At which biaxial strain in the (0001) plane does the band gap of ZrSnO4 (P-3m1) reach 2.337 eV, within 0.030 eV? We answer this with calculations using PBE+D3(BJ) in VASP. Settings in between cannot be run. The allowed settings are -1.5, -0.75, 0, +0.75 and +1.5 %.

We start at 0 %. The result is 2.201 eV.

The result is below the target. We do not yet know the direction. A second run at +0.75 % gives 2.068 eV.

Draw a straight line through the last two results. It meets the target near -0.77 %. The closest setting we can use is -0.75 %, which gives 2.335 eV.

The tolerance is met. The search took three runs in total.